At which biaxial strain in the (001) plane does the volume per atom of NbVO4 (Pc) reach 10.83 Å³, within 0.02 Å³? Calculations with PBEsol in VASP 6.6.1 answer this. Only the values -1.6, -0.8, 0, +0.8 and +1.6 % can be sampled in the calculations.

We start at −1.6 %. The result is 10.64 Å³.

The last value was too low. It is known that stretching a crystal usually gives it more volume. This points to 0 % as the next setting. The run gave 10.82 Å³. This meets the target of 10.83 Å³ within the tolerance. The search ends.